**Finding a target minimum direct gap among crystals of four elements**

The task: find, among 8 crystals of four elements, a crystal whose minimum direct gap is 7.1 eV, within 0.3 eV. Each candidate gets its own rev-vdW-DF2 calculation in CP2K. The structures come from an earlier relaxation with LDA.

The mean atomic mass is known for all candidates. The table collects it.

| candidate | structure | mean atomic mass (u) |
|---|---|---|
| Cs2LiYF6 | Fm-3m | 48 |
| Cs2KYF6 | Fm-3m | 51 |
| ScZnInO4 | R3m | 41 |
| Cs2RbYF6 | Fm-3m | 55 |
| Cs2NaYF6 | Fm-3m | 49 |
| Os2P2NCl | Pc | 82 |
| Al2InBAs4 | Pm | 60 |
| BaSrZr2O6 | Fm-3m | 50 |

For crystals of four elements, earlier results link a higher mean atomic mass to a smaller minimum direct gap in most cases. We let this steer the search.

1. The first candidate is Cs2LiYF6. It gives 8.1 eV.
2. That is too high, so we turn to a crystal with a higher mean atomic mass: Cs2KYF6, with 51 u. It gives 7.1 eV.

This crystal meets the requirement, and we end the search.